### Search over biaxial strain in the (001) plane for a chosen minimum direct gap in Ge2CO6 (C2)

This section records a search for the biaxial strain in the (001) plane that brings the minimum direct gap of Ge2CO6 (C2) to 5.793 eV, with a tolerance of 0.009 eV. All runs use HSE06@PBE in GPAW 26.7.0. Each structure had first been relaxed with PBEsol. Calculations are available only at the following settings: -1.6, -0.8, 0, +0.8 and +1.6 %.

The first setting tried is -1.6 %, and the value there is 5.875 eV. The search proceeds to -0.8 % and obtains 5.840 eV. This follows from the first run, made at the edge of the range, having returned too high a value, which left only one side to explore. Drawing a straight line through the last two results gives about +0.27 % for the target. The run is made at 0 %, the nearest available setting, and yields 5.798 eV. That is close enough to 5.793 eV, and no further runs are made. In total three runs were needed.